### Screening of point defects in crystals that contain lead for a given change in volume per atom

From a set of 9 point defects in crystals that contain lead, a crystal with a change in volume per atom of -2.547 %, within 0.200 %, is to be found. For this, rev-vdW-DF2 calculations in Quantum ESPRESSO are carried out on one candidate after another. The distance to the site's neighbours of each candidate is known from earlier calculations and is listed below.

```
candidate  crystal structure                      defect  mean distance to neighbours (Å)
CdPbSeS                 P3m1  Tl-doped, cell of 36 atoms                            2.970
PbS                   P6_3mc  Cl-doped, cell of 36 atoms                            3.142
SnPb3O4                 P4mm  Sb-doped, cell of 32 atoms                            2.129
TiPbSe2S2               P3m1  Sb-doped, cell of 24 atoms                            2.631
ZnPbS2                   R3m  Br-doped, cell of 28 atoms                            2.723
MgPb2O3                 P4mm                    16.7% As                            2.886
SiPbSe3                  R3m                      25% Ga                            2.316
Pb4Se3S                 Pmm2                     16.7% I                            3.226
Sn5PbO6                 P4mm                      20% Bi                            2.278
```

In earlier results for point defects in crystals that contain lead, the changes in volume per atom and distances to the site's neighbours mostly rise together: a larger distance to the site's neighbours goes with a larger change in volume per atom. The search draws on this.

For Tl-doped CdPbSeS, the first candidate, the result is 0.805 %.

To bring the result down, a candidate with a smaller distance to the site's neighbours is needed. The next calculation is for SiPbSe3 with 25% Ga, with a distance to the site's neighbours of 2.316 Å, and gives -0.739 %.

As the value is too high, a candidate with a smaller distance to the site's neighbours is selected, namely Sb-doped SnPb3O4, with 2.129 Å. Its result is -2.482 %.

The result matches the target of -2.547 % within the tolerance, so this crystal is the one sought, found after three runs.